## Identifying a crystal with a chosen transverse speed of sound among crystals of space group R-3m

Using PET-OMat-S in UPET, we calculate the transverse speed of sound of 10 crystals of space group R-3m in sequence until one reaches 1.794 km/s within 0.100 km/s. Below, each candidate is given with its mean nearest-neighbour distance from prior calculations.

| candidate | mean nearest-neighbour distance (Å) |
|---|---|
| Sc5Al2N7 | 2.1900 |
| K2PbP3 | 3.1129 |
| NbMoSi2 | 2.5197 |
| CdFe6Si | 2.4023 |
| Al3Co2 | 2.4684 |
| Ti2PN | 2.2407 |
| FeCoNi2 | 2.4901 |
| Y4MgScIr2 | 3.0587 |
| Al2NiCu5 | 2.4963 |
| Al4NiIrRu2 | 2.5430 |

Among crystals of space group R-3m, previous calculations indicate that those with a larger mean nearest-neighbour distance tend to have a lower transverse speed of sound. The search uses this trend.

First, Al4NiIrRu2 is calculated, yielding 3.619 km/s. This is too high, so a crystal with a larger mean nearest-neighbour distance follows: Y4MgScIr2, with 3.0587 Å. It gives 1.765 km/s. The search concludes with this crystal, which matches the target.